The goal is a volume per atom of 10.60 Å³ for V4CN3 (P3m1), give or take 0.01 Å³. The question is what pressure gets there. We use r2SCAN calculations in VASP to find out. Runs were possible at a fixed set of settings only. These were 0, 1.5, 3 and 4.5 GPa.

At 0 GPa, the calculation gives 10.81 Å³. The search tries 1.5 GPa next and gets 10.74 Å³. The reason for this choice is simple. The value was too high, and pressure lowers the volume per atom.

A linear estimate from the last two results points to about 4.5 GPa. We run the closest setting, 4.5 GPa, and get 10.60 Å³. That meets the target of 10.60 Å³, so the search is over.